The question was which of 10 films with (100) faces had an electron affinity of 4.381 eV, within 0.100 eV. The electron affinity was calculated for one candidate at a time with PW91 in SIESTA. The geometries used here came from an earlier relaxation with PBE. Values of band gap from earlier calculations were available for all candidates and are given below.

| candidate | crystal structure | film | band gap (eV) |
|---|---|---|---|
| HfGeO4(100) | Cmmm | 6.6 Å | 1.46 |
| SiGe2(100) | Pmn2_1 | 4.0 Å, H-capped | 2.15 |
| LaAlO3(100) | I4/mcm | 8.1 Å | 3.76 |
| KAlF4(100) | I-4m2 | 11.0 Å | 6.11 |
| HfO2(100) | P4_2/nmc | 10.8 Å | 3.86 |
| Si2PbC3(100) | Imm2 | 6.5 Å | 0.26 |
| Mg5ZnO6(100) | C2/m | 13.6 Å | 1.78 |
| CsClO3(100) | Pmn2_1 | 9.8 Å | 5.18 |
| GaTlTeSe(100) | P4/mbm | 4.2 Å | 0.96 |
| Ga2InN3(100) | Cmc2_1 | 15.0 Å | 1.12 |

Earlier results for films with (100) faces showed that those with a larger band gap mostly had a smaller electron affinity, and this guided the choice of candidates.

The calculation for Mg5ZnO6(100), the starting candidate, gave 2.411 eV. Too low. The search moved to a smaller band gap and chose GaTlTeSe(100), at 0.96 eV, which gave 4.362 eV. The search ended with GaTlTeSe(100), whose result of 4.362 eV met the target of 4.381 eV. In total, two runs were made.